# Target surface energy search in films that contain indium

Goal: among 14 films that contain indium, find one with a surface energy of 1.40 J/m² within 0.04 J/m². Each candidate is calculated in turn with PET-OMat-S using UPET 0.3.1. Listed below is the mean nearest-neighbour distance for each candidate, taken from earlier calculations.

```
candidate           crystal structure   film  mean nearest-neighbour distance (Å)
AlGaInN3(010)                      Cm  9.7 Å                                 1.92
ScInN2(110)                    P4/mmm  6.9 Å                                 2.25
In2SbP(11-20)                     R3m  8.9 Å                                 2.64
AlGaInP3(010)                    Imm2  7.9 Å                                 2.40
VInC2(11-20)                      R3m  8.5 Å                                 1.93
In2Bi(11-20)                 P6_3/mmc  5.5 Å                                 3.20
InAg2Sn(010)                   P2_1/m  9.8 Å                                 2.95
InCuSeS(010)                       Cc  4.0 Å                                 2.36
InN(11-20)                   wurtzite  3.6 Å                                 2.07
Ga2In3As2P3(11-20)                R3m  6.1 Å                                 2.47
InPd2Sb(100)                     Pmma  5.3 Å                                 2.71
AlGa2InSb4(11-20)                 R3m  6.6 Å                                 2.71
Ga2InP3(11-20)                   P3m1  7.9 Å                                 2.39
InAlSb2(110)                    I-42d  6.7 Å                                 2.73
```

Earlier results for films that contain indium show that those with a larger mean nearest-neighbour distance mostly have a lower surface energy. This guides the choice. The first candidate is InAg2Sn(010), and its surface energy comes out as 0.37 J/m². That is too low, so a crystal with a smaller mean nearest-neighbour distance is next: InN(11-20), whose mean nearest-neighbour distance is 2.07 Å. It gives 1.06 J/m². With the value too low, AlGaInN3(010) is tried next for its smaller mean nearest-neighbour distance of 1.92 Å. Result: 1.63 J/m². Linear estimate: a mean nearest-neighbour distance near 1.98 Å. The closest remaining candidate is VInC2(11-20) at 1.93 Å, which yields 1.38 J/m². The search ends here, after four runs: this crystal meets the target, 1.40 J/m².